Value of the pressure for a chosen lattice parameter c in TaSbO5 (I4mm)

The task is to find the pressure at which TaSbO5 (I4mm) has a lattice parameter c of 8.4782 Å, within 0.0700 Å, using PET-MAD-S 1.6 in UPET 0.3.1. Calculations are available only at the following settings: 0, 5, 10 and 20 GPa.

The first run, at 0 GPa, gives 9.1361 Å. The value so far is too high. Since pressure usually shortens the lattice parameters, the next run uses 10 GPa, which gives 8.5169 Å. With this value inside the tolerance, the search is complete after two runs.